## Searching for a wanted electronic permittivity across crystals that contain lithium

Our goal is a crystal with an electronic permittivity of 4.792, within 0.100, chosen from 10 crystals that contain lithium. The calculations use PBE in the unnamed plane-wave code, and we run them for one candidate at a time.

Earlier calculations give us the band gap of every candidate. These values are collected in the following table.

| candidate | structure | band gap (eV) |
|---|---|---|
| Li2SnF6 | P-31m | 5.063 |
| Li2Te | antifluorite | 2.506 |
| KLiAu2S2 | Amm2 | 1.875 |
| NaLi3F4 | Pm-3m | 7.616 |
| LiI | wurtzite | 4.382 |
| Cs2LiYCl6 | Fm-3m | 4.944 |
| Li8S3O | Pm-3m | 3.027 |
| NaLiBrCl | R3m | 4.481 |
| CaLiF3 | cubic perovskite | 6.488 |
| Li2Se | antifluorite | 2.981 |

Earlier results for crystals that contain lithium show that those with a larger band gap mostly have a lower electronic permittivity. We can use this to guide our choice among the candidates. Our first choice is Cs2LiYCl6, and the calculation gives 2.872. Since the value is too low, a crystal with a smaller band gap is chosen next. This is KLiAu2S2, with 1.875 eV, and it gives 4.854. This falls within the tolerance, so the search is complete after two runs, and this crystal is our answer.